At which biaxial strain in the (001) plane does the volume per atom of TiGe2O6 (C2) reach 15.820 Å³, within 0.030 Å³? We answer this with PBEsol calculations in VASP. Calculations are available only at 0, +0.75, +1.5 and +2.25 %.

A first calculation at 0 % yields 15.238 Å³. The result so far is too low. Given that stretching a crystal usually gives it more volume, +0.75 % is run next and yields 15.430 Å³.

The linear estimate is about +2.27 %. Its nearest available setting, +2.25 %, returns 15.807 Å³. This is within tolerance of the target, and no further runs are needed.